Question: at which pressure does the density of WMoS4 (P-6m2) reach 6.740 g/cm³, within 0.030 g/cm³? Calculations with PBE+D3(BJ) in GPAW answer it. Runs are possible only at 0, 2, 4 and 6 GPa.

First run at 0 GPa: 6.516 g/cm³. The value so far is too low. Since pressure raises the density, the next run uses 4 GPa, which gives 6.910 g/cm³. The linear estimate from the last two runs is about 2.3 GPa, so the next run is at 2 GPa, the nearest setting: 6.736 g/cm³. This is within tolerance of the target, so the search ends.